## Selection of a crystal with a required density from crystals of three elements

Which of 13 crystals of three elements has a density of 10.1 g/cm³, to within 0.3 g/cm³? Candidates are calculated one after another with PBEsol in VASP 6.6.1. The following table lists the candidates together with their mean atomic mass, which is already known.

```
candidate         mean atomic mass (u)
AlWMo (I4mm)                       102
ZrHfO4 (I4_1/a)                     56
ZrNbCl6 (Fm-3m)                     50
Pt2Te3Se (P-1)                     142
MnFeAu2 (Pmmm)                     126
SiGeO4 (Cm)                         27
Ni4Si3Ge (R3)                       49
Ti4WN5 (Immm)                       45
NbGe2Sb (R3m)                       90
HfSO (P2_13)                        76
Si3GeC4 (Pmm2)                      26
CsAsI4 (Cmmm)                      119
TiAl2Pd3 (P-3m1)                    70
```

The search is guided by earlier results for crystals of three elements: in these, a higher mean atomic mass is mostly accompanied by a higher density.

The initial calculation, for Ni4Si3Ge, returns 7.0 g/cm³. With the value too low, NbGe2Sb is chosen next for its higher mean atomic mass of 90 u. The calculation returns 7.4 g/cm³. This lies below the target. With its higher mean atomic mass of 119 u, CsAsI4 is calculated next and gives 4.1 g/cm³. The result for CsAsI4 runs against the expected trend, moving away from the target. The mean atomic mass therefore offers only partial guidance, and the search continues. With the value too low, Pt2Te3Se is chosen next for its higher mean atomic mass of 142 u. The calculation returns 10.2 g/cm³. This crystal therefore meets the target of 10.1 g/cm³ within the tolerance and is the one sought.